Target: a minimum direct gap of 2.781 eV for CdI2 (P-3m1), within 0.010 eV. Setting varied: number of layers. Each run is calculated with r2SCAN+rVV10 in VASP 6.6.1. A prior relaxation with PBE+D3(BJ) provided the crystal structures for these calculations. The set of permitted settings is limited to 1, 2, 3 and 4 layers.

The initial run is made at 1 layer and gives 3.093 eV.

With the first run at an end of the range and its value too high, only one direction is left to explore. The workflow continues with 2 layers: 2.919 eV.

The last step went the right way but not far enough. The next run goes further, to 3 layers, and gives 2.777 eV.

That lies within the tolerance, which ends the search.